A search of lithium-doped crystals for a given change in volume per atom

We look for a change in volume per atom of −1.40 %, within 0.04 %, among 8 lithium-doped crystals. Each candidate gets its own rev-vdW-DF2 calculation in VASP.

The distance to the site's neighbours of every candidate has been calculated before. These values appear in the table.

```
candidate   crystal structure                      defect  mean distance to neighbours (Å)
ZnCdHgS3                   C2  Li-doped, cell of 24 atoms                             2.50
SnSe2               CdI2 type  Li-doped, cell of 27 atoms                             2.72
CdSiGe2Te5               P3m1  Li-doped, cell of 36 atoms                             2.88
GeSb2S4                   R3m  Li-doped, cell of 28 atoms                             2.46
Zn3In2S6                 P3m1  Li-doped, cell of 33 atoms                             2.38
MgZnCl4                 P-4m2  Li-doped, cell of 24 atoms                             2.33
CuSn3O4                  P4mm  Li-doped, cell of 32 atoms                             2.02
ScGeSbTe4                 R3m  Li-doped, cell of 28 atoms                             2.93
```

Earlier work on lithium-doped crystals links distance to the site's neighbours to change in volume per atom. A larger distance to the site's neighbours mostly comes with a smaller change in volume per atom. The choice of candidates follows this.

First comes Li-doped SnSe2. The calculated change in volume per atom is −6.81 %. Since the result is too low, the next choice is Li-doped CuSn3O4, with a smaller distance to the site's neighbours of 2.02 Å. The calculation gives −0.50 %. Above target. We move to a larger distance to the site's neighbours and calculate Li-doped MgZnCl4, at 2.33 Å. This gives −1.39 %. This crystal meets the target. No further candidates are needed.